Search for the biaxial strain in the (001) plane that gives ScAl2 (cubic Laves) a target mean nearest-neighbour distance

The biaxial strain in the (001) plane is to be found at which ScAl2 (cubic Laves) has a mean nearest-neighbour distance of 2.8328 Å, within 0.0010 Å. Calculations are done with r2SCAN in the unnamed code. No settings other than 0, +1.5, +3 and +4.5 % are available for runs.

First, 0 % is tried, giving 2.8254 Å.

So far the result is too low. It is known that stretching a crystal usually moves its atoms apart. The next setting was therefore +1.5 %, which gave 2.8327 Å. With this, the target of 2.8328 Å is matched within the tolerance. The search ends here.